### Tuning the band gap of YScInN3 (I4mm) through the biaxial strain in the (110) plane

Using PBE in VASP, we search for the biaxial strain in the (110) plane at which the band gap of YScInN3 (I4mm) equals 0.43 eV to within 0.01 eV. The calculations, however, can be carried out only at 0, +1.5, +3 and +4.5 %, so any answer has to come from among these settings.

At 0 %, the first calculation gives a value of 0.68 eV. A value that is too high at an end of the range tells us which way to go, since settings exist on one side only. The next step is +3 %, and this run gives 0.57 eV.

Since the last step helped but did not reach the target, we go further, to +4.5 %, where the calculation gives 0.43 eV. Since this is within the tolerance of the target, the search ends at this point.